## Finding the pressure at which CaClF (P4/nmm) attains a chosen isotopically pure lattice thermal conductivity at 300 K

I sought the pressure at which the isotopically pure lattice thermal conductivity at 300 K of CaClF (P4/nmm) reaches 7.00 W/(m K) within 0.20 W/(m K), using PBEsol calculations in Quantum ESPRESSO. Calculations can be carried out only at the following settings: 0, 2, 4 and 6 GPa.

My first run used 0 GPa and gave a value of 3.28 W/(m K). My first run, at an end of the range of settings, fell short of the target. With every remaining setting on one side of it, I continued with 2 GPa and obtained 4.42 W/(m K). A linear estimate from the last two runs places the target near 6.5 GPa. I therefore ran at 6 GPa, the closest setting available, and obtained 6.89 W/(m K). With this value inside the tolerance, I stopped the search after three runs in total.